Biaxial strain in the (0001) plane as a means to set the density of WSeS (P3m1)

Using GPAW with PBE+D3(BJ), we search for the biaxial strain in the (0001) plane that brings the density of WSeS (P3m1) to 8.57 g/cm³ within 0.02 g/cm³. The accessible settings are restricted to 0, +0.8, +1.6 and +2.4 %.

At 0 %, the result is 8.80 g/cm³. With the value too high, the next step follows from physics: stretching a crystal usually lowers its density. Hence +0.8 %, giving 8.68 g/cm³. Linear estimation puts the target at about +1.53 %. The nearest setting available is +1.6 %, giving 8.57 g/cm³. This is within tolerance of the target, and no further runs are needed.